### BP (wurtzite): finding the share of B replaced by Al that gives the wanted lattice parameter a

Here we look for a share of B replaced by Al that brings the lattice parameter a of BP (wurtzite) to 3.19 Å. The tolerance is 0.03 Å. The runs use PBE in the unnamed code. Pick from 0, 33.3, 50, 83.3 and 100 %. Those are the only settings we can run.

At 100 %, the first run gives 3.89 Å.

Since the first setting was at the end of the list and gave a value that is too high, the remaining settings all lie on one side. We take 83.3 %. The result is 3.77 Å.

Draw a straight line through the last two results. It hits the target near 3 %. We run at 0 %, the closest setting we have, and get 3.20 Å.

Good, that is within the tolerance. No more runs are needed.

The table below lists all of these runs, in the order they were made.

<table>
<tr><th>share replaced (%)</th><th>a (Å)</th></tr>
<tr><td>100</td><td>3.89</td></tr>
<tr><td>83.3</td><td>3.77</td></tr>
<tr><td>0</td><td>3.20</td></tr>
</table>